# A target minimum direct gap among crystals of space group I4mm

The search covers 9 crystals of space group I4mm, looking for a minimum direct gap of 4.211 eV give or take 0.100 eV. Each candidate is calculated in turn, with PBE in VASP.

Each candidate has a known formation energy from earlier calculations. They are as follows.

| candidate | formation energy (eV/atom) |
|---|---|
| SrLuGaO4 | -2.65 |
| ScAlInN3 | -0.78 |
| CaYGaO4 | -2.70 |
| MgPb4Se4S | -0.66 |
| SrScGaO4 | -2.50 |
| YScPdO4 | -2.47 |
| Na6PbO5 | -1.29 |
| LaLuMgO4 | -3.07 |
| YScAlN3 | -1.39 |

Earlier results for crystals of space group I4mm show that those with a higher formation energy mostly have a smaller minimum direct gap. This guides the choice here, though the rule is drawn from crystals of space group I4mm only.

Starting with YScAlN3, the result is 0.589 eV. Too low. The next candidate should have a lower formation energy, so CaYGaO4 (-2.70 eV/atom) is tried. It gives 4.228 eV. This crystal is the one sought. The search is complete after two runs.